Screening of crystals that contain phosphorus for a chosen value of the longitudinal speed of sound

Using tblite 0.8.0 at the GFN1-xTB level, I search 17 crystals that contain phosphorus for a longitudinal speed of sound of 4.88 km/s, with a tolerance of 0.10 km/s, calculating one candidate at a time.

From earlier calculations, I have the following values of volume per atom for the candidates.

\begin{tabular}{lrr}
\hline
candidate & structure & volume per atom (Å³) \\
\hline
In3As2P & P3m1 & 27.513 \\
Al5InP6 & P3m1 & 22.336 \\
Al5Ga3As4P4 & Cm & 23.446 \\
AlGa2As2P & P1 & 22.777 \\
GaInP2 & R3m & 24.119 \\
Al3Ga3AsP5 & Pmm2 & 22.028 \\
In5AsP3N & Imm2 & 24.717 \\
Al4As3P & Amm2 & 21.535 \\
In2AsP & F-43m & 27.237 \\
In5AsP4 & I-4 & 26.857 \\
Ga4SbAsP2 & Amm2 & 24.333 \\
B8SbAsP6 & Amm2 & 12.614 \\
Ga7As3P4 & R3m & 23.066 \\
Al3BAs2P2 & Pm & 18.951 \\
Ga4SbAs2P & Amm2 & 24.811 \\
In3AsP2 & Pmm2 & 27.026 \\
In2AsP & I-42d & 27.244 \\
\hline
\end{tabular}

Since earlier results for crystals that contain phosphorus mostly pair a larger volume per atom with a lower longitudinal speed of sound, I use the volume per atom to pick which candidate to try. A first calculation for B8SbAsP6 yields 9.11 km/s. With the result above the target, I move to Ga4SbAs2P, whose volume per atom of 24.811 Å³ is larger. The calculation gives 4.47 km/s. Drawing a straight line through the two most recent results, I place the target at a volume per atom of about 23.733 Å³. Among those left, Al5Ga3As4P4 (23.446 Å³) lies nearest and gives 4.86 km/s. This crystal is the one sought, as its value is close enough to 4.88 km/s to meet the tolerance.